Target: a mean nearest-neighbour distance of 2.1300 Å for Nb2CO2 (single layer), within 0.0020 Å. Variable: biaxial strain in its plane. Method: PBE in Quantum ESPRESSO 7.5. The available settings are limited to -2, -1, 0, +1 and +2 %.

Starting at 0 %, the calculation gives 2.1204 Å.

Stretching a crystal usually moves its atoms apart. With the value too low, the next run uses +2 % and gives 2.1381 Å.

A straight line through the last two runs reaches the target at about +1.1 %. The nearest available setting, +1 %, gives 2.1291 Å.

The target is 2.1300 Å, and this result is within tolerance. The search ends after three runs.